**Determination of the biaxial strain in the (001) plane at which MgGa2O4 (spinel) reaches a target band gap**

The question is at which biaxial strain in the (001) plane the band gap of MgGa2O4 (spinel) equals 6.389 eV, to within 0.030 eV. It is answered by GLLB-SC calculations carried out in GPAW 26.7.0. Atomic positions and cell parameters were taken from a preceding LDA relaxation. Runs are available only at the following settings: 0, +1.5, +3 and +4.5 %.

Run 1, at +4.5 %: 5.861 eV. The initial run, at the outermost available setting, gave a value that is too low. One side of the range is left. +1.5 % is tried next and yields 6.216 eV.

Assuming a linear dependence between the last two runs gives 0.0 %. The closest setting available, 0 %, yields 6.389 eV. The search is terminated: the tolerance is satisfied after three runs.

The table records each run in the sequence in which it was performed.

```
strain (%),band gap (eV)
4.5,5.861
1.5,6.216
0,6.389
```